On the biaxial strain in the (0001) plane required for a given mean nearest-neighbour distance of Sc3GaIn3N7 (R3m)

For Sc3GaIn3N7 (R3m), the biaxial strain in the (0001) plane is sought at which the mean nearest-neighbour distance equals 2.2573 Å within a tolerance of 0.0010 Å. The calculations are done with PET-OMAD-S in UPET 0.3.1. Calculations can be carried out only at the following settings: 0, +0.75, +1.5 and +2.25 %.

Starting at 0 %, the calculation gives 2.2397 Å. It is known that stretching a crystal usually moves its atoms apart. As the value so far is too low, the next setting lies on the side this indicates, and the run at +1.5 % gives 2.2573 Å. This is within the tolerance, and the search ends here.